# Which of the crystals of space group I-4 has the Young's modulus I want?

The question now is which of 8 crystals of space group I-4 has a Young's modulus of 69.9 GPa, to within 2.0 GPa. I calculate the Young's modulus with PBEsol in the unnamed code, one candidate at a time.

I start from the mean nearest-neighbour distance of the candidates, which is known from earlier calculations:

| candidate | mean nearest-neighbour distance (Å) |
|---|---|
| GaInAg2Te4 | 2.69 |
| GaInAg2S4 | 2.37 |
| LiIn2CuTe4 | 2.64 |
| AlCu2BSe4 | 2.20 |
| MgCdSi2P4 | 2.32 |
| GaAuSnS4 | 2.34 |
| AlAgSiS4 | 2.21 |
| GaInAg2Se4 | 2.49 |

Within crystals of space group I-4, earlier results point to a trend: the mean nearest-neighbour distance and the Young's modulus mostly move in opposite directions. I choose the next candidate with this in mind. To begin, I calculate GaInAg2Se4 and obtain a Young's modulus of 44.7 GPa. That is too low, so I turn to a crystal with a smaller mean nearest-neighbour distance: AlAgSiS4, at 2.21 Å. It gives 51.3 GPa. Since the value lies below the target, I choose a crystal with a smaller mean nearest-neighbour distance. This is AlCu2BSe4 (2.20 Å), which gives 99.8 GPa. After three runs, I have to stop the search here. From the results so far and the rule that guided it, the crystal I want should have a mean nearest-neighbour distance between 2.20 Å and 2.21 Å, but none of the candidates I have not yet tried falls in that range. The closest I came was AlAgSiS4, with 51.3 GPa.